My target is a volume per atom of 8.745 Å³ for GaBO3 (R-3c), with a tolerance of 0.020 Å³. I vary the biaxial strain in the (0001) plane and calculate each setting with PBEsol in VASP 6.6.1. Runs are possible only at -2.4, -1.2, 0, +1.2 and +2.4 %, so the answer has to come from these settings.

At +2.4 % I get 8.875 Å³. The value so far was too high. Since stretching a crystal usually gives it more volume, I moved to +1.2 %, on the side this points to, and obtained 8.745 Å³. This result lies within the tolerance, and I ended the search at this point.